This section searches 10 crystals that contain aluminium for a crystal with an elastic constant C11 of 209.21 GPa, to within 10.00 GPa. Each candidate in turn is calculated in UPET 0.3.1 with PET-OMat-S. The table that follows lists the volume per atom of each candidate, taken from earlier calculations.

| candidate | structure | volume per atom (Å³) |
|---|---|---|
| TaAlRu2 | P4/mmm | 14.84 |
| Al5P2N3 | R-3m | 11.17 |
| Hf6AlSiC4 | P-6m2 | 15.03 |
| LuAlN2 | P4/mmm | 11.42 |
| Al2NiAgSn2 | P-6m2 | 19.81 |
| Al3CoNiPt | P4mm | 12.79 |
| TiAl2Pd3 | P-3m1 | 15.05 |
| AlGa6Sb4As3 | R3m | 27.39 |
| AlGa6As4N3 | R3m | 18.25 |
| Al2Ga2PdGe | R3m | 18.92 |

Within crystals that contain aluminium, earlier results show the elastic constant C11 mostly falling as the volume per atom rises, so that a larger volume per atom points to a lower elastic constant C11. This guides the selection.

1. For TaAlRu2, the first candidate, the calculation gives 359.99 GPa.
2. Being too high, the value points to a larger volume per atom. Accordingly, Al2NiAgSn2 (19.81 Å³) is calculated next, giving 98.97 GPa.
3. The linear estimate from the last two results is a volume per atom of about 17.71 Å³. Closest to this among those left is AlGa6As4N3 at 18.25 Å³, giving 121.14 GPa.
4. Since the value falls short of the target, the search moves to Hf6AlSiC4, whose volume per atom of 15.03 Å³ is smaller. Its result is 324.16 GPa.
5. Fitting a straight line to the last two results gives about 16.85 Å³ as the volume per atom for the target. With 15.05 Å³, TiAl2Pd3 is the nearest candidate left, and it comes out at 215.64 GPa.

Here the target of 209.21 GPa is met, and the crystal in question has been found after five runs.